Searching crystals that contain potassium for a target maximum zone-centre phonon frequency without LO shift

The task is to find, among 12 crystals that contain potassium, one with a maximum zone-centre phonon frequency without LO shift of 915 cm⁻¹ within 30 cm⁻¹. Candidates are calculated one after another using MACE-MPA-0 in MACE. We already know the mean atomic mass of all the candidates. The values are listed below.

| candidate | mean atomic mass (u) |
|---|---|
| KNb2BiO6 (Fm-3m) | 53 |
| KMn2As2 (I4/mmm) | 60 |
| K2SrSb2O7 (I4/mmm) | 43 |
| KLiTaNbO6 (R3) | 42 |
| KLaZrHfO6 (F-43m) | 54 |
| KTcO4 (I4_1/a) | 33 |
| KLa2TaO6 (P4mm) | 59 |
| K2MoBr3Cl3 (R3m) | 58 |
| KRu2S6 (Fd-3m) | 48 |
| KErZnH6 (P3m1) | 31 |
| K5AgS3 (P-62m) | 44 |
| RbKCd2O3 (R-3m) | 57 |

For crystals that contain potassium, previous calculations suggest that as the mean atomic mass rises, the maximum zone-centre phonon frequency without LO shift tends to fall. We choose the next candidate on that basis.

1. The search begins with KNb2BiO6, for which the result is 691 cm⁻¹.
2. The value lies below the target, and the next choice is therefore KRu2S6, with a lower mean atomic mass of 48 u. Its result is 339 cm⁻¹.
3. Contrary to the rule of thumb, KRu2S6 takes us further from the target. Clearly the mean atomic mass does not decide everything, but we carry on. To bring the value up, we pick a crystal with a lower mean atomic mass: KTcO4, at 33 u. This gives 911 cm⁻¹.

This crystal meets the requirement, so no further candidates need to be checked.